The volume per atom of 13 crystals that contain titanium is calculated one by one with rVV10 in VASP until one comes within 0.4 Å³ of 22.5 Å³. The candidates are listed below together with their known mean atomic masses.

```
candidate,structure,mean atomic mass (u)
HfTiSe6,Pm,87.5
Ti2VSi4Ge2,C222,44.9
TiTe2,CdI2 type,101.0
Ti3Co3Si2Ge,P-6,49.9
TiSn,NiAs type,83.3
TiSnSe2S2,P3m1,64.8
ZrTiSe4,P2/m,75.8
Ti3Ag,Pm-3n,62.9
Ti2NbSi4Ge2,C222,49.6
Ti3WSi4,Pm,55.0
Ti4AlGeC2,P-6m2,39.4
HfTiS6,Pm,52.3
TiPBr,P3m1,52.9
```

For crystals that contain titanium, earlier results indicate that the mean atomic mass and the volume per atom tend to rise together: a higher mean atomic mass mostly means a larger volume per atom. The choice of candidates follows this.

The search starts with Ti3WSi4, which gives a volume per atom of 14.8 Å³. The result lies below the target. The next candidate therefore has a higher mean atomic mass: TiSn, at 83.3 u, which gives 22.9 Å³. This matches the target of 22.5 Å³, so the search stops with this crystal.